**Tuning the Fermi velocity of W (bcc) by biaxial strain in the (001) plane**

I want to know at what biaxial strain in the (001) plane the Fermi velocity of W (bcc) comes to 8.966 ×10⁵ m/s, within 0.020 ×10⁵ m/s, and I determine this from SCAN calculations run in VASP 6.6.1. Before these calculations, all structures had been relaxed with PBEsol. My runs are limited to -2, -1, 0, +1 and +2 %.

A first calculation at 0 % yields 8.799 ×10⁵ m/s.

That is too low, and one run does not tell me which direction to go, so I tried +1 % next. It gives 8.693 ×10⁵ m/s.

The straight line through the last two results meets the target at about −1.6 %. At −2 %, the closest setting, the result is 8.963 ×10⁵ m/s.

This value is acceptable, and I stopped the search.